Finding the strain along [1-100] under uniaxial stress that gives LiNbS3 (R-3) the wanted transverse strain

Using PET-OMat-S in UPET 0.3.1, we look for the strain along [1-100] under uniaxial stress at which the transverse strain of LiNbS3 (R-3) equals -0.214 % to within 0.040 %. Keep in mind that calculations are available only at -1.5, -0.75, +0.75 and +1.5 %, so the answer has to be one of these settings.

The first run, at -1.5 %, gives 0.468 %. So far the result is too high. Recall that a crystal that is stretched in one direction usually shrinks across it. Following that, we try +0.75 % next and obtain -0.212 %. That is close enough to the target of -0.214 %, and the search ends after two runs.